Which share of C replaced by B gives VWC2 (Pmm2) a lattice parameter b of 2.903 Å, to within 0.001 Å? This is determined by calculations with SevenNet-l3i5 in SevenNet 0.13.0. Only the settings 0, 6.25, 12.5 and 25 % are available for runs.

A first calculation at 12.5 % yields 2.908 Å.

Since one run cannot show the direction, and the value is above the target, the next run is at 25 %. It yields 2.922 Å.

From the last two runs, a linear estimate gives roughly 8.0 %. The closest setting that can be used is 6.25 %. It yields 2.903 Å.

That meets the target of 2.903 Å. Search complete.